# Choosing the thickness of a hydrogen-capped film with (001) faces to tune the electron affinity of Ge (diamond)

At which thickness of a hydrogen-capped film with (001) faces does the electron affinity of Ge (diamond) reach 3.297 eV, within 0.020 eV? Calculations with PBEsol in VASP 6.6.1 answer this. We can run at 5.7, 7.1, 8.5 and 10 Å and at no other setting.

At 7.1 Å, the starting value is 3.487 eV. The value is too high. With only one point, the direction is unclear, so we try 8.5 Å, which gives 3.626 eV. Since the last step led away from the target, a run at 5.7 Å on the opposite side follows, yielding 3.303 eV. The target, 3.297 eV, is met within tolerance, and the search ends.